Which biaxial strain in the (001) plane gives SiGeSn2O8 (Cmmm) a mean nearest-neighbour distance of 1.9046 Å, within 0.0030 Å? Runs with PBE in VASP 6.6.1 are carried out until this is settled. Runs are available at 0, +1.5, +3 and +4.5 % and at no other settings.

Starting at 0 %, the value comes out as 1.8819 Å. The value obtained so far is too low. Since stretching a crystal usually moves its atoms apart, the next run uses +3 %, which gives 1.9099 Å.

Between 0 % and +3 % the value passes the target. The setting +1.5 % in this interval is tried next and yields 1.8966 Å. No available setting meets the tolerance. The target of 1.9046 Å falls between the results for the neighbouring settings +1.5 % and +3 %, and the closest result is that of +3 %, namely 1.9099 Å. Linear interpolation between the two places the target at about +2.4 %.